Which biaxial strain in the (001) plane gives MgF2 (rutile) a volume per atom of 11.18 Å³? The tolerance is 0.03 Å³. Runs with PBE in Quantum ESPRESSO settle this. The permitted settings are -2, -1, 0, +1 and +2 %. Runs at other settings are not possible.

The first run, at +1 %, gives 11.49 Å³. The value so far is too high. It is known that stretching a crystal usually gives it more volume. The next setting is chosen on the side this points to. That setting is 0 %. It gives 11.33 Å³.

A linear estimate from the last two runs puts the target near -0.9 %. The run is made at -1 %, the closest setting. The result is 11.17 Å³. This value counts as a match for the target of 11.18 Å³. The search ends here.